## A crystal with a set minimum direct gap among crystals that contain silicon

One at a time, 14 crystals that contain silicon are calculated with optB88-vdW in CP2K 2026.2 until one reaches a minimum direct gap of 4.172 eV, within 0.100 eV.

For each candidate, the mean nearest-neighbour distance from earlier calculations is as follows:

| candidate | mean nearest-neighbour distance (Å) |
|---|---|
| SiC (R-3m) | 1.77 |
| Si2GeO6 (C222) | 1.63 |
| TiSi2O6 (C222) | 1.65 |
| HfSiGe3SnN8 (Pm) | 1.85 |
| Hf3SiO8 (Immm) | 1.92 |
| LiInSi (half-Heusler) | 2.73 |
| HfSiC2 (R3m) | 1.97 |
| Zn2SiGeP4 (I-4) | 2.32 |
| HfSiC2 (P3m1) | 1.99 |
| Si3Sn2C5 (P3m1) | 1.96 |
| SiS2 (Ibam) | 2.15 |
| SnSiO4 (I4_1/a) | 1.74 |
| HfSi3O8 (C2/m) | 1.82 |
| Si5Ge3 (Cmm2) | 2.40 |

The choice draws on earlier results for crystals that contain silicon: there, a larger mean nearest-neighbour distance usually comes with a smaller minimum direct gap.

1. The search starts with HfSiC2 (P3m1), which gives 1.355 eV.
2. Below the target. Next is Si2GeO6, whose mean nearest-neighbour distance is smaller at 1.63 Å, giving 4.539 eV.
3. Linear estimate: a mean nearest-neighbour distance of about 1.67 Å. Nearest remaining candidate: TiSi2O6, at 1.65 Å, giving 4.159 eV.

With this result, the crystal sought is found after three runs.